Crystals that contain caesium screened for a wanted minimum direct gap

This section identifies which of 8 crystals that contain caesium has a minimum direct gap of 2.1 eV, within 0.1 eV. We calculated candidates one by one with WC in PySCF 2.15.1. We took the structures from earlier relaxations with r2SCAN. Below, the candidates are listed with their known mean atomic mass.

| candidate | structure | mean atomic mass (u) |
|---|---|---|
| Cs3Sb | Fm-3m | 130.1 |
| CsSnBrCl2 | P4/mmm | 80.5 |
| Cs3As | Fm-3m | 118.4 |
| Cs3Bi | Fm-3m | 151.9 |
| CsGaCl3 | Fm-3m | 61.8 |
| CsCdCl3 | cubic perovskite | 70.3 |
| CsZnCl3 | cubic perovskite | 60.9 |
| CsSrCl3 | cubic perovskite | 65.4 |

The choice of candidates followed a trend from earlier results for crystals that contain caesium. In these, the minimum direct gap mostly falls as the mean atomic mass rises.

The first candidate is CsSnBrCl2. Its minimum direct gap is 0.4 eV.

The value is too low. The next candidate, CsGaCl3, has a lower mean atomic mass of 61.8 u and gives 2.3 eV.

The linear estimate for the mean atomic mass is 63.8 u. Among those left, CsSrCl3 is closest, at 65.4 u. Its value is 5.1 eV.

CsSrCl3 does not follow the rule of thumb, since its result lies further from the target. The mean atomic mass is not the only factor. To lower the result, we chose CsCdCl3, whose mean atomic mass is higher (70.3 u). This gives 2.1 eV.

The result lies within the tolerance. This crystal is the one sought for a target of 2.1 eV, found after four runs.